## Target surface energy: a search among films with (10-10) faces

Which of these 15 films with (10-10) faces has a surface energy of 0.538 J/m², to within 0.060 J/m²? We find out by calculating candidates one after another with PBE in GPAW.

Here is the mean nearest-neighbour distance of each candidate, taken from earlier calculations:

```
candidate,crystal structure,film,mean nearest-neighbour distance (Å)
AlCu(10-10),R-3m,4.8 Å,2.4938
CdSe(10-10),wurtzite,7.6 Å,2.6023
ZnO(10-10),wurtzite,14.2 Å,1.9541
Ni2Ge3(10-10),P-3m1,7.0 Å,2.3445
BaCu(10-10),P6_3/mmc,11.7 Å,2.8737
ZnPbSeS(10-10),P6_3mc,10.2 Å,2.5180
TaN(10-10),NiAs type,10.1 Å,2.1740
FeGe(10-10),P6/mmm,5.7 Å,2.4278
Al6CuPt2(10-10),P-3m1,7.2 Å,2.4771
Al2In(10-10),CdI2 type,13.3 Å,2.8593
Mg3Cd3Te2SeS3(10-10),P31m,13.0 Å,2.5274
TlSe(10-10),P6_3/mmc,4.5 Å,2.9636
MnFeTe2(10-10),P-3m1,14.4 Å,2.6185
CaMgS2(10-10),R-3m,5.6 Å,2.5515
TiTaB2(10-10),R-3m,5.6 Å,2.0819
```

The choice is guided by earlier results for films with (10-10) faces, where a larger mean nearest-neighbour distance usually came with a lower surface energy.

1. The first candidate is CaMgS2(10-10), and its surface energy comes out at 0.776 J/m².
2. That is too high, so we move to a crystal with a larger mean nearest-neighbour distance: MnFeTe2(10-10), at 2.6185 Å. It gives 0.552 J/m².

Done. MnFeTe2(10-10) gives 0.552 J/m², close enough to 0.538 J/m², and it took two runs.